## Worked exercise: finding the strain along [0001] under uniaxial stress that gives Al3GaS6 (R3) a chosen volume per atom

The task is to find the strain along [0001] under uniaxial stress that brings the volume per atom of Al3GaS6 (R3) to 18.13 Å³, within 0.01 Å³. Each run is a calculation with MACE-MPA-0 in MACE 0.3.16. The calculations are limited to the settings 0, +0.75, +1.5 and +2.25 %.

We begin at 0 %. The result is 17.90 Å³. Physics helps here: stretching a crystal usually gives it more volume. The current value is too low. So we move to +1.5 %. Its result is 18.05 Å³. A straight line through the last two runs reaches the target at about +2.30 %. The nearest available setting is +2.25 %. It gives 18.13 Å³. The result at +2.25 %, 18.13 Å³, is close enough to 18.13 Å³. We stop after three runs.